Calculations with PET-OMat-S in UPET 0.3.1, one candidate at a time, look for a mean nearest-neighbour distance of 2.3710 Å within 0.0200 Å among 10 crystals of space group P6_3/mmc. Candidates and their known mean atomic mass:

```
candidate  mean atomic mass (u)
HfSi                      103.3
BaVSe3                     85.0
ZrN                        52.6
NiRuGe                     77.5
HfPd3                     124.4
Co2Ge                      63.5
BaAgAs                    106.7
Cu3Pt2                    116.2
Cu                         63.5
NiSiGe                     53.1
```

In earlier results for crystals of space group P6_3/mmc, mean atomic masses and mean nearest-neighbour distances mostly rise together: a higher mean atomic mass usually means a larger mean nearest-neighbour distance. This guides the choice.

1. ZrN first. Its mean nearest-neighbour distance comes out as 2.1816 Å.
2. Since the result falls short, the next pick has a higher mean atomic mass: NiRuGe at 77.5 u, yielding 2.4810 Å.
3. Above the target, so a lower mean atomic mass is tried next. Co2Ge, at 63.5 u, gives 2.3747 Å.

This crystal is the one looked for, and the search ends here.